# Screening crystals that contain lead by mean nearest-neighbour distance

We searched 9 crystals that contain lead for a mean nearest-neighbour distance of 2.6817 Å within 0.0400 Å, running PET-OMAD-S in UPET on one candidate at a time. For guidance, the mean atomic mass was already available for every candidate, as listed.

| candidate | mean atomic mass (u) |
|---|---|
| GePb4C5 (R3m) | 96 |
| Pb3Te2Se (I4/mmm) | 159 |
| GeSn2Pb (Pm) | 129 |
| PbAs2O6 (P-31m) | 50 |
| SnPbTeS (P4/mmm) | 121 |
| Pb4TeS3 (R-3m) | 132 |
| Nb6SnPb (Pm-3) | 110 |
| Pb4TeSeS2 (Pm) | 137 |
| IrPb (P6/mmm) | 200 |

For crystals that contain lead, a higher mean atomic mass had mostly come with a larger mean nearest-neighbour distance in earlier results, so the search followed that trend.

The search began with GePb4C5, at 2.0357 Å. Too low: the next choice was Pb3Te2Se, whose mean atomic mass was higher at 159 u. The result was 3.1025 Å. From a straight line through the two latest results, the target lay near a mean atomic mass of 134 u. We took Pb4TeS3, at 132 u, and obtained 2.9925 Å. This was too high, so the next candidate had a lower mean atomic mass: Nb6SnPb, at 110 u. It gave 2.6909 Å. This was the crystal the search had been looking for, found after four runs.